Calculations with r2SCAN in the unnamed plane-wave code serve to find the shear strain between [110] and [001] that brings the mean nearest-neighbour distance of BP (zinc blende) to 1.9556 Å, to within 0.0010 Å. Calculations are available only at 0, +1.5, +3 and +4.5 %, so the answer must be chosen from these settings.

The first run, at 0 %, gives 1.9644 Å.
The opening run, at the outermost setting, returned a value that is too high. The remaining candidates all lie on one side of it, so +1.5 % follows, with a result of 1.9549 Å.
This agrees with the target of 1.9556 Å within the tolerance, so the search ends after two runs.
Interpolation between the runs puts the exact value of 1.9556 Å at about +1.39 %.